Determination of the biaxial strain in the (0001) plane required for a target density in TiMoN2 (P-3m1)

The biaxial strain in the (0001) plane at which the density of TiMoN2 (P-3m1) reaches 7.06 g/cm³, within 0.01 g/cm³, was determined from PET-OMat-S calculations performed with UPET 0.3.1. No runs are possible at settings other than 0, +0.5, +1 and +1.5 %.

At 0 %, a value of 7.19 g/cm³ was obtained. The value obtained so far was too high. Since stretching a crystal usually lowers its density, the search moved to +0.5 %, which gave 7.15 g/cm³. Linear estimation from the last two runs gives approximately +1.63 %. The calculation was therefore performed at +1.5 %, the nearest setting available, and gave 7.06 g/cm³. Agreement within the tolerance was thereby reached after three runs, and the search was ended.

For reference, the runs discussed above are tabulated below in the order in which they were made.

<table>
<tr><th>strain (%)</th><th>density (g/cm³)</th></tr>
<tr><td>0</td><td>7.19</td></tr>
<tr><td>0.5</td><td>7.15</td></tr>
<tr><td>1.5</td><td>7.06</td></tr>
</table>